This search looks for the strain along [010] under uniaxial stress that brings the minimum direct gap of Sc2GaInO6 (Cm) to 3.053 eV within 0.010 eV. All runs use PBE in VASP 6.6.1. For now, the runs are limited to the settings -1.5, -0.75, 0, +0.75 and +1.5 %.

At +0.75 %, the first result is 3.100 eV. As the value is above the target and the direction is not yet known, a run at +1.5 % follows. The result is 3.050 eV. This lies within the tolerance, so the search ends here. For exactly 3.053 eV, the interpolated setting is about +1.455 %.